We want to find the biaxial strain in the (0001) plane at which PtSe2 (CdI2 type) has a volume per atom of 20.096 Å³, give or take 0.020 Å³. To find it, we run PBE+D3(BJ) calculations in VASP. The available settings are limited to -1.2, 0, +1.2 and +2.4 %.

The first run, at 0 %, gives 19.782 Å³. Our current value is too low, and stretching a crystal usually gives it more volume. The search therefore moves to +1.2 %, which gives 19.938 Å³.

Drawing a straight line through the last two results, we expect the target near +2.4 %. We take the closest available setting, +2.4 %, and get 20.104 Å³. That is within the tolerance, so the search ends here.